Which pressure gives the target density for GeSb2Se4 (I-4m2)

Using UPET with PET-OMAD-S, I looked for the pressure at which the density of GeSb2Se4 (I-4m2) came to 6.36 g/cm³, allowing a deviation of 0.03 g/cm³. Runs were possible at 0, 1.5, 3, 4.5 and 6 GPa and at no other settings.

My first run was at 0 GPa. It gave 5.93 g/cm³.
Since pressure raises the density and the current value was too low, the next run went to 1.5 GPa. That run gave 6.08 g/cm³.
A straight line through the last two runs reached the target at about 4.3 GPa. The nearest available setting was 4.5 GPa, which gave 6.35 g/cm³.
Since that was close enough to 6.36 g/cm³, no further runs were needed.